The task is to find, among 10 crystals of two elements, one with a band gap of 2.483 eV within 0.100 eV. Candidates are calculated one after another using LDA in GPAW. Before these calculations, all structures were relaxed using PBE. The mean atomic mass needs no calculation, as it is known for all candidates. It is shown in the table below.

| candidate | structure | mean atomic mass (u) |
|---|---|---|
| FeRu | Cmmm | 78 |
| Ga2Te3 | Cc | 104 |
| WO3 | ReO3 type | 58 |
| TiO2 | P3_121 | 27 |
| TiO2 | Pbcn | 27 |
| PdBi2 | I4/mmm | 175 |
| Ta2N | CdI2 type | 125 |
| GeSn | NiAs type | 96 |
| CoCu | NiAs type | 61 |
| ZrO2 | Pca2_1 | 41 |

For crystals of two elements, previous calculations suggest that as the mean atomic mass rises, the band gap tends to fall. We choose the next candidate on that basis. The search begins with PdBi2, for which the result is 0.000 eV. Too low. A lower mean atomic mass should help, so GeSn is next, with a mean atomic mass of 96 u. It gives 0.000 eV. The result is below the target, so we move to a crystal with a lower mean atomic mass. We choose TiO2 (Pbcn) (27 u), which gives 2.526 eV. That matches the target of 2.483 eV within the tolerance, and the search is complete after three runs.